Calculations with PET-OMat-S+D3(BJ), carried out in UPET, are used to find the pressure that brings the lattice parameter c of W2SeS3 (P3m1) to 11.907 Å, within 0.030 Å. The data cover the settings 0, 1.5, 3 and 4.5 GPa and no others.

Starting at 0 GPa yields 12.435 Å. It is known that pressure usually shortens the lattice parameters. With the current value too high, the next run uses 3 GPa and yields 12.031 Å. The last two runs, joined by a straight line, point to roughly 3.9 GPa. 4.5 GPa is the closest setting available and yields 11.904 Å. Here the result is close enough to 11.907 Å to fall within the tolerance, which ends the search.